To find a crystal among 11 crystals of 5 elements with a longitudinal speed of sound of 7.095 km/s, within 0.200 km/s, the candidates were calculated one by one with SevenNet-l3i5, using SevenNet. For each candidate, the volume per atom from earlier calculations is collected in the table below.

```json
[
  {"candidate": "Sr2CaMgC4O12 (Pm)", "volume per atom (Å³)": 12.152},
  {"candidate": "Ti2CoCu2Pt2Ru (Pmmm)", "volume per atom (Å³)": 13.810},
  {"candidate": "MnAl5Co2NiPt (Pm)", "volume per atom (Å³)": 12.582},
  {"candidate": "ScAlGaInO6 (Cm)", "volume per atom (Å³)": 12.177},
  {"candidate": "Ba3Sr3GaBiO2 (P-4m2)", "volume per atom (Å³)": 31.375},
  {"candidate": "Sc4AlGa3In2N10 (Cm)", "volume per atom (Å³)": 11.050},
  {"candidate": "SrAlGaGe2O8 (P3)", "volume per atom (Å³)": 15.423},
  {"candidate": "ZnCd2Hg3Te3Se3 (Cm)", "volume per atom (Å³)": 32.327},
  {"candidate": "La2HSeSF (P-6m2)", "volume per atom (Å³)": 19.840},
  {"candidate": "SrCaWMoO8 (I-4)", "volume per atom (Å³)": 14.467},
  {"candidate": "Al12Ni2Rh6IrRu3 (Fmm2)", "volume per atom (Å³)": 13.342}
]
```

Earlier results for crystals of 5 elements showed that those with a larger volume per atom mostly had a lower longitudinal speed of sound, and this guided the choice of candidates.

1. The first candidate was Ba3Sr3GaBiO2, whose longitudinal speed of sound came out as 3.011 km/s.
2. As the result lay below the target, Sr2CaMgC4O12 was taken next for its smaller volume per atom of 12.152 Å³, and it gave 5.524 km/s.
3. The result was too low. A candidate with a smaller volume per atom was therefore chosen, Sc4AlGa3In2N10 at 11.050 Å³, and it gave 7.168 km/s.

This was the crystal that had been sought, and the search ended there.